The question addressed here is which biaxial strain in its plane yields a minimum direct gap of 1.81 eV for InSe (single layer), within 0.03 eV. It is answered by HSE06@PBE calculations in GPAW. The structures used here were obtained from a previous relaxation with PBE. The set of settings for which runs are possible is limited to -1.5, -0.75, 0, +0.75 and +1.5 %.

Starting at 0 %, the calculation yields 2.07 eV. With the value too high and the direction of change not yet known, a second setting, +0.75 %, is tried. This gives 1.93 eV.

A straight line through the last two results reaches the target at about +1.39 %. The nearest available setting, +1.5 %, gives 1.80 eV. The target value, 1.81 eV, is thus reached within the tolerance, and the search was stopped.